### Finding the share of Cd replaced by Zn that gives CdO (rock salt) a chosen lattice parameter a

The aim here is to find the share of Cd replaced by Zn at which the lattice parameter a of CdO (rock salt) comes to 4.340 Å, within 0.020 Å. Each step is an LDA calculation run in SIESTA. Since calculations could be done at 0, 25, 50, 75 and 100 % only, the question must be answered among these values.

At 100 %, the starting point, the result is 4.208 Å. 50 % comes next, because the first run sat at an extreme of the range and fell short. It gives 4.468 Å. A linear estimate based on the last two results gives about 75 %. The closest setting available is 75 %, and there the result is 4.351 Å. The result is therefore acceptable and no further runs are needed.